Which of 8 crystals that contain vanadium has an effective electron mass of 2.3 mₑ, within 0.1 mₑ? To find out, we calculate the effective electron mass with LAK in VASP, one candidate at a time.

The band gap of every candidate is known from previous calculations. Here they are:

| candidate | band gap (eV) |
|---|---|
| Li3VS4 (P-43m) | 2.323 |
| V4WMoO16 (C2) | 1.296 |
| Li2VCuS4 (P-42m) | 1.543 |
| V2MoO8 (Cmm2) | 1.202 |
| V2WO8 (Cmm2) | 1.366 |
| VPO5 (C2/c) | 1.509 |
| NbVIn2O8 (P2) | 2.380 |
| V2O5 (Pmmn) | 2.008 |

Earlier results for crystals that contain vanadium offer a useful guide: those with a larger band gap mostly have a larger effective electron mass as well.

V2O5 goes first, and its effective electron mass comes out at 2.7 mₑ. The result is above the target, so we turn to a crystal with a smaller band gap, namely Li2VCuS4 (1.543 eV), which gives 2.3 mₑ. This crystal fits the target of 2.3 mₑ, and the search ends here.